**Density of WO3 (Cmcm) as a function of strain along [100] under uniaxial stress**

The aim is the strain along [100] under uniaxial stress at which WO3 (Cmcm) has a density of 6.762 g/cm³, within 0.004 g/cm³. Runs with PBE in the unnamed plane-wave code are used to find it. The available settings are limited to -3, -2, -1 and 0 %.

The search starts at 0 %, which gives 6.703 g/cm³. It is known that stretching a crystal usually lowers its density. The value so far being too low, −2 % was chosen next and gave 6.761 g/cm³. This meets the target of 6.762 g/cm³ within the tolerance, and the search stops after two runs.